## A target band gap among crystals that contain tin

A band gap of 2.411 eV, to within 0.080 eV, is wanted from among 9 crystals that contain tin. The band gap is worked out in VASP with HSEsol, one crystal at a time. Before these calculations, each structure was relaxed using PBE. Below are the candidates and their already known mean atomic mass.

| candidate | mean atomic mass (u) |
|---|---|
| HgSnPb4Te6 (P-3m1) | 159.47 |
| TiSnSe4 (I-4) | 80.41 |
| SnO2 (P4_2/mnm) | 50.24 |
| Si2Ge3Sn (Imm2) | 65.46 |
| GeSnO4 (P2_1/c) | 42.56 |
| CdSnSbN (P3m1) | 91.72 |
| Cs2SnPbICl5 (Pmmm) | 89.59 |
| Rb2SnI4Br2 (Imm2) | 106.34 |
| FeSnF4 (Cmmm) | 41.76 |

In earlier results for crystals that contain tin, the band gap was mostly smaller where the mean atomic mass was higher. This rule, limited to crystals that contain tin, informs the selection. For FeSnF4, the first candidate, the band gap is 2.646 eV. Since the value is too high, SnO2 is chosen for its higher mean atomic mass of 50.24 u. Its result is 2.254 eV. Joining the last two points with a straight line gives a mean atomic mass near 46.84 u. GeSnO4, with 42.56 u, is nearest among the rest and gives 2.367 eV. Having found the crystal that meets the target, the search stops after three runs.